Finding the pressure that gives Nb3Au (Pm-3n) a desired shortest interatomic distance

The aim here is to find the pressure at which Nb3Au (Pm-3n) has a shortest interatomic distance of 2.567 Å to within 0.002 Å. We address this with PBEsol in the unnamed code. Runs are available at 0, 0.3, 1.5, 3, 5, 7.5 and 10 GPa and at no other settings.

At 0 GPa, the starting point, the result is 2.587 Å. The value so far is too high. Since pressure usually brings the atoms closer together, the next run moved to 0.3 GPa, which gave 2.586 Å. Following a straight line through the two most recent runs, we expect the target around 6.00 GPa. At 5 GPa, the nearest available setting, we obtain 2.567 Å. This meets the target of 2.567 Å within the tolerance, which concludes the search.